**On the strain along [100] under uniaxial stress required for a prescribed minimum direct gap of NaMgBO3 (C2/c)**

Using VASP at the PBE level, we search for the strain along [100] under uniaxial stress at which the minimum direct gap of NaMgBO3 (C2/c) equals 3.565 eV within 0.004 eV. In the present work, only the settings -1, -0.5, 0, +0.5 and +1 % were accessible to calculation.

A first calculation is made at 0 %, giving 3.611 eV.
The value lies above the target. To establish the direction of change, a second run at +1 % is made, giving 3.567 eV.
This value lies within the tolerance, and the search therefore ends after two runs.